An electron affinity of 2.439 eV, within 0.060 eV, is wanted from one of 14 films with (100) faces. Calculations with PBEsol+D3 in SIESTA test the candidates one after another. The geometries come from an earlier relaxation with PBEsol. Each candidate's band gap, taken from earlier calculations:

```
candidate          crystal structure    film  band gap (eV)
NaLiAl2Se4(100)               C222_1   9.1 Å           1.19
Si2GeN4(100)                  P2_1/m  13.5 Å           1.28
AlB2N3(100)                    I-4m2   6.8 Å           1.40
MgZn4S5(100)                     I-4   8.6 Å           1.78
Ga2AsP(100)                    P-4m2   9.8 Å           0.75
CuBiS2(100)                     Pnma  15.4 Å           0.27
AlGaInSb3(100)                  Imm2  11.1 Å           0.50
GaInO3(100)                     C2/m  12.7 Å           1.73
CaCdF4(100)                     C2/m   6.2 Å           4.47
ZnGeN2(100)                   Pna2_1  13.6 Å           1.18
AlGaAg2As2I2(100)                 C2   6.1 Å           1.24
ZnCd2SeS2(100)                 I-4m2   4.1 Å           2.25
Cd5Te3Se2(100)                 I-4m2   9.0 Å           1.43
Na2MgCl4(100)                   Pbam  10.3 Å           4.07
```

A guide for films with (100) faces: when the band gap is larger, the electron affinity is mostly smaller. Earlier results show this.

We start with AlB2N3(100), which gives 4.007 eV.

We need to come down, so we choose Na2MgCl4(100), whose band gap is larger, at 4.07 eV. This gives 2.425 eV.

So this crystal is the one. The search took two runs.